This search looked among 17 crystals of space group Cm for one with a minimum direct gap of 2.96 eV, within 0.10 eV, calculating one candidate after another with PBEsol in VASP 6.6.1. The table below lists the formation energy of each candidate, taken from earlier calculations.

| candidate | formation energy (eV/atom) |
|---|---|
| Al8AsP7 | -0.27 |
| HfSn3Se2S6 | -0.64 |
| Al3SbAsP | -0.34 |
| Cd5PbSe4S2 | -0.51 |
| Cd4HgS5 | -0.53 |
| Al3InSn2O8 | -2.21 |
| Ag2HgSiTe3O | -0.31 |
| ZrSn2Pb3O9 | -1.86 |
| CsSrBr3 | -2.13 |
| Ge3PbTe4 | -0.14 |
| Al3InCd2O8 | -2.17 |
| Al3In3As4P2 | -0.32 |
| Y3AlGa2N6 | -1.13 |
| Cd4TeSeS2 | -0.52 |
| Al2Se2S | -0.87 |
| Al6AsN5 | -1.12 |
| AlGa4BN6 | -0.74 |

The choice was guided by earlier results for crystals of space group Cm, in which a higher formation energy mostly went with a smaller minimum direct gap.

For Y3AlGa2N6, the first candidate, the minimum direct gap came out as 1.91 eV. The value was below the target. A lower formation energy was needed, and ZrSn2Pb3O9, at -1.86 eV/atom, gave 3.00 eV. That result was within the tolerance, and the search among the crystals ended with this one.